**Which share of Ga replaced by B gives GaAlN2 (P3m1) the wanted mean nearest-neighbour distance**

The task was to set the share of Ga replaced by B so that GaAlN2 (P3m1) had a mean nearest-neighbour distance of 1.6737 Å, within 0.0100 Å. Calculations with PBEsol in VASP answered it. The available settings were 0, 33.3, 66.7 and 100 %. No others could be used.

We started at 0 %. The result was 1.9087 Å.

The first run had used the setting at one end of the range. Its result was too high. Only settings on one side were left. The next was 33.3 %. It gave 1.7707 Å.

Fitting a straight line to the last two points gave about 57 %. At 66.7 %, the nearest available setting, the value was 1.7049 Å.

We had moved the right way, though not enough. A run at 100 % gave 1.6413 Å.

No setting met the tolerance. The target of 1.6737 Å lay between the results of two neighbouring settings, 66.7 % and 100 %. Of the two, 66.7 % came closer, with 1.7049 Å. Joining the two results by a straight line gave about 83 % for the target.